**Which share of As replaced by Bi brings InAs (zinc blende) to the target density?**

This part looks for the share of As replaced by Bi that gives InAs (zinc blende) a density of 6.45 g/cm³, within 0.07 g/cm³. All runs use SevenNet-0 in SevenNet 0.13.0. We can only run the calculation at 0, 25, 50, 75 and 100 %.

We start at 100 %, which gives 6.69 g/cm³.

A first run at the outermost setting gave a value that was too high. The only way to go from there is toward the other end, so we tried 75 % next and got 6.41 g/cm³. With that, the result is within the tolerance and the search is done.